Target density for Sr2Pb2SO3 (Fmm2) and the biaxial strain in the (001) plane that gets there

We want the biaxial strain in the (001) plane that brings the density of Sr2Pb2SO3 (Fmm2) to 6.574 g/cm³, give or take 0.004 g/cm³. Calculations with rev-vdW-DF2, run in VASP, are used to find it. We can run at -1.6, -0.8, 0, +0.8 and +1.6 % and at no other settings.

The first run, at +0.8 %, gives 6.538 g/cm³. -0.8 % was chosen next because stretching a crystal usually lowers its density and the last value was too low. It comes out at 6.587 g/cm³. A straight line through the last two runs reaches the target at about -0.38 %. The nearest setting available is 0 %, which gives 6.566 g/cm³. Neither -0.8 % nor 0 % is close enough, although 6.574 g/cm³ lies between their results and no setting exists in between. The nearer of the two is 0 %, at 6.566 g/cm³. A linear estimate gives roughly -0.30 % for the target.